The task is to find which of 13 crystals that contain platinum reaches a formation energy of −1.34 eV/atom ±0.02 eV/atom. Candidates are run one by one with r2SCAN+D3(BJ) in GPAW. Each candidate's mean nearest-neighbour distance, from earlier calculations:

\begin{tabular}{lr}
\hline
candidate & mean nearest-neighbour distance (Å) \\
\hline
Zr2PtS6 (P-31m) & 2.46 \\
TaPt2Se6 (C2/m) & 2.52 \\
Pt2TeSe3 (P-3m1) & 2.56 \\
Pt3TeSe4S (Cm) & 2.49 \\
NbPtTe2Se2 (Pm) & 2.61 \\
TiPtTe2S2 (P2/m) & 2.51 \\
PtSnSe2S2 (P2/m) & 2.47 \\
TaPt2Te6 (C2/m) & 2.71 \\
PtWTe4 (P2\_1/m) & 2.69 \\
VPt2Te3Se3 (P3m1) & 2.59 \\
Tl2Pt4Bi3I3 (Cm) & 2.76 \\
PtSnSe4 (P-3m1) & 2.61 \\
PtTeSe (P3m1) & 2.60 \\
\hline
\end{tabular}

Going by past results for crystals that contain platinum, those with a larger mean nearest-neighbour distance mostly show a higher formation energy, and the candidate is chosen accordingly. First candidate Pt2TeSe3, result −0.42 eV/atom. Too high. A smaller mean nearest-neighbour distance should help, so PtSnSe2S2 (2.47 Å) comes next and yields −0.52 eV/atom. Since the value is too high, the next candidate is Zr2PtS6, whose mean nearest-neighbour distance is smaller (2.46 Å). Result: −1.34 eV/atom. So this one matches −1.34 eV/atom, and the search ends here.